The goal here is to find, among 12 crystals with the cubic perovskite structure, one with a Debye temperature of 658.48 K, within 10.00 K. Candidates were calculated one after another with PBEsol in VASP.

The table below gives the mean atomic mass of each candidate, which is known beforehand.

```
candidate  mean atomic mass (u)
ScInO3                     41.6
ZnTlF3                     65.4
AgWO3                      67.9
CsMgF3                     42.8
RuPbO3                     71.3
ScGaO3                     32.5
NaCdF3                     38.5
CsPbI3                    144.2
SrTiO3                     36.7
SrFeO3                     38.3
NaZnF3                     29.1
BaTiO3                     46.6
```

Among crystals with the cubic perovskite structure, a higher mean atomic mass has mostly gone with a lower Debye temperature in earlier results, and the search uses this.

The first candidate is AgWO3, whose Debye temperature comes out at 367.90 K. The value falls short, which points to a crystal with a lower mean atomic mass. Next is ScGaO3 (32.5 u), giving 652.78 K. This crystal is the one we were looking for, so the search stops here.